### Search for the biaxial strain in the (0001) plane at which TaNbC2 (P-6) reaches a set volume per atom

Aim: the biaxial strain in the (0001) plane that brings the volume per atom of TaNbC2 (P-6) to 12.12 Å³, within 0.02 Å³. Method: CHGNet 0.3.0 in the chgnet package. My calculations are restricted to the settings -2.4, -1.6, -0.8 and 0 %, so I cannot evaluate any value in between.

My first calculation is at 0 %, with a result of 12.35 Å³. The last run left the value too high. Given that stretching a crystal usually gives it more volume, the next setting should be −0.8 %. With it I get 12.24 Å³. Drawing a straight line through the last two runs puts the target at roughly −1.67 %. I take −1.6 %, the nearest available, and get 12.13 Å³. This is close enough to 12.12 Å³, so no further run is needed.

All runs described so far are summarized below in the order in which I carried them out.

\begin{tabular}{lr}
\hline
strain (\%) & volume per atom (Å³) \\
\hline
0 & 12.35 \\
-0.8 & 12.24 \\
-1.6 & 12.13 \\
\hline
\end{tabular}